Which of 10 crystals of space group I-4m2 has a band gap of 1.1 eV, within 0.1 eV? Band gap is calculated for one candidate at a time with LDA (VWN) in FLEUR. All structures had been relaxed beforehand using PBEsol. Each candidate is listed with its known mean atomic mass.

\begin{tabular}{lr}
\hline
candidate & mean atomic mass (u) \\
\hline
Al2GaP3 & 36 \\
NbAl2Pt & 85 \\
Ga2InP3 & 58 \\
In3SbAs2 & 103 \\
Al2GaSbAs2 & 66 \\
GaIn2AsP2 & 73 \\
Al2GaN3 & 28 \\
Ga3SbAs2 & 80 \\
Al2GaAs3 & 58 \\
GeSn & 96 \\
\hline
\end{tabular}

In earlier results for crystals of space group I-4m2, mean atomic mass and band gap mostly move in opposite directions: a higher mean atomic mass means a smaller band gap. This informs which candidate is tried.

Al2GaN3 is calculated first. Result: 3.2 eV.

The result exceeds the target. The next choice, GaIn2AsP2, has a higher mean atomic mass of 73 u and gives 0.2 eV.

Too low. Next candidate with a lower mean atomic mass: Ga2InP3 (58 u), result 1.0 eV.

The crystal sought has been found, after three runs.